**Finding a crystal with a set minimum direct gap among crystals of space group P3m1 that contain arsenic**

The task is to find, among 12 crystals of space group P3m1 that contain arsenic, one whose minimum direct gap is 0.979 eV, within 0.040 eV. Candidates are calculated one after another with r2SCAN+D3(BJ) in GPAW. The crystal structures had been relaxed with PBE before these calculations.

The mean atomic mass of each candidate is already known and listed below:

```
candidate    mean atomic mass (u)
In6AsP5                      76.6
GaAlAs2                      61.6
AlGaInAs3                    72.7
Ga2AsP                       61.3
Al2In4As3P3                  69.2
Al2AsP                       40.0
CdGeAsN                      68.5
Al3SbAs2                     58.8
GaInAsP                      72.6
In2AsP                       83.9
Al2Ga4As3P3                  54.2
Ga6AsP5                      54.0
```

Earlier results for crystals of space group P3m1 that contain arsenic show that those with a higher mean atomic mass mostly have a smaller minimum direct gap. We use this to guide the choice. Candidate one: In2AsP. Result: 0.277 eV. The result is below the target, which points to a crystal with a lower mean atomic mass. For Al2In4As3P3, with a mean atomic mass of 69.2 u, the value obtained is 0.866 eV. The linear estimate from the last two results points to a mean atomic mass near 66.4 u. The nearest remaining crystal is CdGeAsN (68.5 u), which gives 0.166 eV. The result for CdGeAsN moved away from the target, against the rule of thumb, so the mean atomic mass is not all that counts. The search goes on. Because the result is too low, Ga6AsP5 is calculated next. Its mean atomic mass of 54.0 u is lower, and it yields 1.330 eV. From the last two results, a linear estimate places the target at a mean atomic mass of about 58.4 u. Among the candidates left, Al3SbAs2 with 58.8 u is nearest. It gives 0.986 eV. The result is close enough to 0.979 eV, so we have found the crystal we were after.